Calculations with PBEsol in VASP 6.6.1 serve to establish the thickness of a film with (110) faces at which CdTe (zinc blende) attains a minimum direct gap of 1.99 eV, within 0.03 eV. The available runs are restricted to the settings 4.6, 6.9, 9.2 and 11.4 Å.

The initial run is made at 9.2 Å and gives 1.45 eV.

This is below the target, and a single run does not show in which direction to move. A second run is therefore made at 4.6 Å. It gives 1.99 eV. This meets the target within the tolerance, and the search is concluded.